To find which of 13 films with (11-20) faces that contain oxygen had an ionisation energy of 7.26 eV (tolerance 0.06 eV), I calculated the ionisation energy candidate by candidate using the unnamed plane-wave code with r2SCAN.

I started from the band gap values that earlier calculations had produced for the candidates:

| candidate | crystal structure | film | band gap (eV) |
|---|---|---|---|
| MgO(11-20) | wurtzite | 13.2 Å | 3.8 |
| Cs2O(11-20) | R-3m | 8.2 Å | 1.0 |
| Al3GaO6(11-20) | R-3 | 7.3 Å | 3.9 |
| LaAlO3(11-20) | R-3c | 5.4 Å | 4.2 |
| LuGaO3(11-20) | R3c | 8.1 Å | 3.1 |
| Sr2ScBiO6(11-20) | R-3 | 8.7 Å | 1.5 |
| CaSnO3(11-20) | R-3 | 8.3 Å | 2.7 |
| MgZnO2(11-20) | P3m1 | 9.9 Å | 2.6 |
| NaNbO3(11-20) | R3c | 11.0 Å | 3.0 |
| TiO2(11-20) | P6_222 | 6.7 Å | 3.2 |
| HfCdO3(11-20) | R3c | 8.3 Å | 2.7 |
| MgTiO3(11-20) | R3c | 7.6 Å | 3.5 |
| MgCd2O3(11-20) | P3m1 | 8.7 Å | 1.3 |

I relied on a trend seen in earlier results for films with (11-20) faces that contain oxygen: a larger band gap mostly came with a higher ionisation energy.

The search began with Sr2ScBiO6(11-20), for which I got 6.13 eV.

The result was below the target, so the next candidate needed a larger band gap. I chose MgZnO2(11-20) (2.6 eV), which gave 5.84 eV.

The step to MgZnO2(11-20) led away from the target, against expectation, so the band gap did not tell the whole story. The search continued. Since the value was too low, I went for MgTiO3(11-20), with a larger band gap of 3.5 eV. It came out at 7.26 eV.

Since that was close enough to 7.26 eV, this crystal was the one sought.